## Selecting from crystals that contain nitrogen by band gap

The question is which of 8 crystals that contain nitrogen has a band gap of 4.1 eV, within 0.2 eV. The band gap is calculated for one candidate at a time with WC+SOC in GPAW. The crystal structures had been relaxed with PBEsol before these calculations. Known in advance, the mean atomic mass of the candidates is shown below.

| candidate | structure | mean atomic mass (u) |
|---|---|---|
| ScN | P6_3/mmc | 29.5 |
| GaN | wurtzite | 41.9 |
| AlN | wurtzite | 20.5 |
| ZrNbN2 | P-6m2 | 53.0 |
| GaN | zinc blende | 41.9 |
| BN | wurtzite | 12.4 |
| Ga3As2N | P3m1 | 62.2 |
| Ga6As5N | P3m1 | 67.2 |

For crystals that contain nitrogen, earlier results point to a link: a higher mean atomic mass usually comes with a smaller band gap. The search uses this as a guide. First in line is BN, whose band gap is 5.0 eV. The value lies above the target, so the search turns to a higher mean atomic mass and takes AlN, at 20.5 u. This gives 4.1 eV. That value lies close enough to 4.1 eV, and this crystal ends the search after two runs.